Which of 10 crystals of space group P-6m2 has a linear thermal expansion coefficient at 300 K of 7 ×10⁻⁶/K, within 1 ×10⁻⁶/K? The linear thermal expansion coefficient at 300 K is calculated with PBEsol in VASP 6.6.1, one candidate at a time. Earlier calculations provide these Debye temperatures for the candidates:

| candidate | elastic Debye temperature (K) |
|---|---|
| NiRu3 | 525.1 |
| ZrWC2 | 559.6 |
| Al2CuIr | 391.1 |
| RbSrCO3F | 336.2 |
| BaAgAs | 238.8 |
| Sc7Ti | 384.8 |
| Al3Ag | 359.3 |
| VWN2 | 712.7 |
| ZrMoC2 | 643.5 |
| Au2SnBi | 151.4 |

Within crystals of space group P-6m2, earlier results indicate that the linear thermal expansion coefficient at 300 K is mostly smaller where the Debye temperature is higher. This guides which candidate comes next. The first run, on ZrMoC2, yields 5 ×10⁻⁶/K. This is too low, so the next candidate has a lower Debye temperature: ZrWC2, at 559.6 K. It gives 5 ×10⁻⁶/K. Since the result lies below the target, NiRu3 comes next, with a lower Debye temperature of 525.1 K. Its value is 7 ×10⁻⁶/K. The search ends here. This crystal meets the target of 7 ×10⁻⁶/K.